# Control of the band gap of GeSnO2 (P4/nmm) through the biaxial strain in the (001) plane

Using rVV10 in the unnamed code, we searched for the biaxial strain in the (001) plane at which GeSnO2 (P4/nmm) has a band gap of 0.986 eV, within 0.010 eV. Only -1.5, -0.75, 0, +0.75 and +1.5 % are available as settings for the runs.

The first run, at 0 %, gives 1.063 eV.
The value is too high, and one run does not show which way to go. A run at -1.5 % gives 0.906 eV.
A straight line through the last two runs reaches the target at about -0.74 %. The nearest available setting is -0.75 %, which gives 0.988 eV.
This meets the target within the tolerance. The search required three runs.

The table below lists all runs in the order in which they were made.

| strain (%) | band gap (eV) |
|---|---|
| 0 | 1.063 |
| -1.5 | 0.906 |
| -0.75 | 0.988 |